## Tuning the mean nearest-neighbour distance of ZrHf4C5 (C2/m) by thickness of a film with (100) faces

Calculations with PET-MAD-S 1.6 in UPET were used to locate the thickness of a film with (100) faces at which the mean nearest-neighbour distance of ZrHf4C5 (C2/m) came to 2.13 Å, within 0.01 Å. Only the settings 4.7, 9.4, 14.1 and 18.9 Å were available for the calculations.

The search began at 9.4 Å, which gave 2.18 Å. As the value lay above the target and its dependence on the setting was not yet known, a second point at 14.1 Å was calculated. It gave 2.22 Å. The last step went in the wrong direction, so the next run was made on the other side, at 4.7 Å. It gave 2.13 Å. The target of 2.13 Å was thus met within the tolerance, and no further runs were made.